We determine the pressure at which the elastic constant C44 of SiC (zinc blende) reaches 241.15 GPa, within 0.70 GPa, using PBE calculations in VASP 6.6.1. Calculations are available only at 0, 2, 4 and 8 GPa.

We begin at 8 GPa, which gives 255.08 GPa. At the extreme setting the first result was too high, which leaves settings on one side only. The next run, at 2 GPa, gave 244.52 GPa. The linear estimate from the last two runs places the target near 0.1 GPa. We run at 0 GPa, the closest available setting, and obtain 240.66 GPa. The target of 241.15 GPa is thus met within the tolerance, and the search stops here.

All runs are collected in the table below, in the order of execution.

| pressure (GPa) | C44 (GPa) |
|---|---|
| 8 | 255.08 |
| 2 | 244.52 |
| 0 | 240.66 |